The aim is to find the share of In replaced by Al that brings the density of In6As5P (Cm) to 3.926 g/cm³ within 0.070 g/cm³. We calculate this with PBE in the unnamed code. We compute this quantity only at 0, 33.3, 66.7, 83.3 and 100 %.

Starting at 66.7 %, we obtain a value of 4.145 g/cm³. The value exceeds the target. Since one run does not reveal the direction, we calculate a second point at 100 % and obtain 3.410 g/cm³. The straight line through the two most recent points crosses the target at roughly 77 %. Running at 83.3 %, as close as the settings allow, gives 3.793 g/cm³. The search ends without a match. Setting 83.3 % gives the closest result, 3.793 g/cm³, while the target of 3.926 g/cm³ falls between the values for 66.7 % and 83.3 %. Interpolating linearly, we estimate that the target corresponds to about 77 %.